For Cu2O (Pn-3m), the strain along [111] under uniaxial stress is varied until the volume per atom is within 0.007 Å³ of 12.980 Å³. The runs use rigid-ion Morse in LAMMPS. The available settings are limited to -3, -1.5, 0, +1.5 and +3 %.

Starting at +1.5 %, the result is 13.005 Å³.

So far the result is too high. It is known that stretching a crystal usually gives it more volume. This points to 0 % as the next setting, and it gives 12.979 Å³.

With this result the target of 12.980 Å³ is met within the tolerance, after two runs in total.

Interpolated between the runs, the setting for exactly 12.980 Å³ is about +0.06 %.